The density of HfSnSO2 (P4/mmm) should reach 7.35 g/cm³ within 0.02 g/cm³. The pressure is varied to find the point. Method: r2SCAN, program: VASP. The available settings are 0, 2, 4 and 6 GPa. No others can be run.

First setting 0 GPa. The value comes out as 7.02 g/cm³. The value so far is too low. It is known that pressure raises the density. So the next setting is 4 GPa. It gives 7.24 g/cm³. Drawing a straight line through the two latest runs points to about 6.0 GPa. So the next run is at 6 GPa, which gives 7.34 g/cm³. This is within the tolerance. The search ends here.